For SrMg2N2 (P-3m1), we look for the strain along [11-20] under uniaxial stress that brings the volume per atom to 14.19 Å³, to within 0.01 Å³, using PBEsol calculations in VASP. The available settings are limited to -1.6, -0.8, 0, +0.8 and +1.6 %.

Run one is at 0 % and comes out at 14.25 Å³. The current value is too high. It is known that stretching a crystal usually gives it more volume, so -0.8 % is the sensible next setting. It gives 14.19 Å³. Close enough to 14.19 Å³, so no further runs are needed.